MgZnGe2O6 (R3): the biaxial strain in the (0001) plane that gives a chosen band gap

This search looks for the biaxial strain in the (0001) plane that gives MgZnGe2O6 (R3) a band gap of 4.58 eV, within 0.04 eV. All runs use HSE06@PBE in GPAW 26.7.0. The input structures had been relaxed with PBEsol first. Calculations can be done for -2, -1, 0, +1 and +2 % and for no other settings.

The search starts at -1 %, which gives 5.05 eV. This is too high. One run does not show which way to go, so a second run is made at 0 %. It gives 4.87 eV.

By a straight line through the last two results, the target lies near +1.6 %. +2 % is the closest setting available. It yields 4.47 eV. A straight line through the last two runs reaches the target at about +1.4 %. The nearest available setting is +1 %. It gives 4.68 eV. +1 % and +2 % are adjacent settings. Their results bracket the target of 4.58 eV. Neither lies within the tolerance. The nearer one is +1 %, giving 4.68 eV. The target would be reached at about +1.5 % on a straight line between them.